At which biaxial strain in the (0001) plane does Ga2TeSe (P-6m2) reach a density of 5.451 g/cm³, within 0.020 g/cm³? I worked this out with PBE+D3(BJ) calculations in GPAW 26.7.0. Runs are possible at -2.4, -1.2, 0, +1.2 and +2.4 % and at no setting in between.

Starting at 0 %, the calculation gave 5.277 g/cm³. With the current value too low, and given that stretching a crystal usually lowers its density, the sensible next step was -1.2 %. It produced 5.360 g/cm³. The last two runs, joined by a straight line, point to roughly -2.5 %. I used -2.4 %, the closest available, and it gave 5.449 g/cm³. Since that falls inside the tolerance, no further runs were needed. In total it took three runs.